Adjusting the biaxial strain in the (11-20) plane to set the Poisson's ratio of ZnSiN2 (R-3m)

Using PBEsol in Quantum ESPRESSO, we look for the biaxial strain in the (11-20) plane that gives ZnSiN2 (R-3m) a Poisson's ratio of 0.278, within 0.001. Only a discrete set of settings can be examined here, namely -2, -1, 0, +1 and +2 %.

A first calculation at 0 % yields 0.285. This is too high, and a single run does not tell us in which direction to move, so a second run is made at +1 %. It gives 0.292.

By a linear estimate from the two latest runs the target lies at about -1.0 %, so the next run is made at -1 %, the nearest setting available. It gives 0.281. The last two runs, joined by a straight line, point to roughly -1.5 %. At -2 %, the nearest available setting, the result is 0.278. With this result inside the tolerance, the search is complete. It took four runs.

Taken together, the runs just described form the sequence shown in the table below.

| strain (%) | Poisson's ratio |
|---|---|
| 0 | 0.285 |
| 1 | 0.292 |
| -1 | 0.281 |
| -2 | 0.278 |